Calculations at the PET-MAD-S 1.6 level in UPET were used to locate the strain along [001] under uniaxial stress at which Sn (I4_1/amd) attains a transverse strain of -0.20 %, to within 0.02 %. Runs can be carried out only at -1, -0.5, +0.5 and +1 %, with no intermediate settings.

We began at -1 %, which yields 0.26 %.

With the current value too high, the choice of the next setting follows from the fact that a crystal that is stretched in one direction usually shrinks across it. Accordingly, +0.5 % is calculated next and yields -0.09 %.

From a straight line through the last two points, the target should lie at roughly +0.97 %. The run at +1 %, the nearest setting available, yields -0.20 %.

This agrees with the target of -0.20 % within the tolerance, and the search therefore ends here.